Among 14 crystals of space group P3m1, one with a bulk modulus of 71.21 GPa (tolerance 7.00 GPa) is sought. The bulk modulus is calculated candidate by candidate using PBEsol in VASP.

The candidates and their volume per atom, taken from earlier calculations, are shown below.

```
candidate   volume per atom (Å³)
MgHgTeSe                  30.906
CuAgRhIr                  14.008
Al2GaN3                   10.766
ZnBeCdSe3                 22.340
AlGaIn2As4                25.457
Al2SbP                    24.590
TiNbN                     12.707
Be3HgSe2S2                18.034
AlGaIn2N4                 13.155
AlIn2P2N                  20.260
Mg2TeS                    27.503
Si2SnC3                   12.132
NbCrC                     11.672
ZnSnN2                    13.525
```

For crystals of space group P3m1, previous results suggest that the bulk modulus is mostly lower when the volume per atom is larger, and the candidates are chosen with this in mind.

Starting with Mg2TeS, the result is 43.75 GPa.

The result falls short of the target, so a crystal with a smaller volume per atom is needed. Al2SbP, with 24.590 Å³, gives 65.48 GPa.

With this result the crystal sought has been found, and the search ends.